Among 9 crystals of space group P6/mmm that contain lead, we want one with a volume per atom of 20.9 Å³, accepting a deviation of up to 0.5 Å³. The candidates are run one by one with PBEsol in VASP.

Below is the mean atomic mass of each candidate, which is available before any of the new calculations.

```
candidate  mean atomic mass (u)
PtPb                     201.14
YPb2                     167.77
Mn3Ge2Pb                  86.21
YRu3Pb2                  134.42
LaPb2                    184.44
PbSb                     164.48
FePb                     131.52
Fe3Ge2Pb                  86.67
LaZn3Pb2                 124.91
```

Among crystals of space group P6/mmm that contain lead, a higher mean atomic mass has mostly gone together with a larger volume per atom in earlier results. That trend helps decide which candidate to try next. The first candidate is FePb, and its volume per atom comes out as 19.1 Å³. This falls short of the target. A candidate with a higher mean atomic mass is needed, and YRu3Pb2, with a mean atomic mass of 134.42 u, gives 20.0 Å³. Since the value is too low, we picked PbSb, which has a higher mean atomic mass of 164.48 u. The result is 29.5 Å³. The search has ended without a match. Taken together, the results so far and the rule that guided the search place the wanted crystal at mean atomic mass between 134.42 u and 164.48 u, but none of the untried candidates falls in that range. The nearest result came from YRu3Pb2, at 20.0 Å³.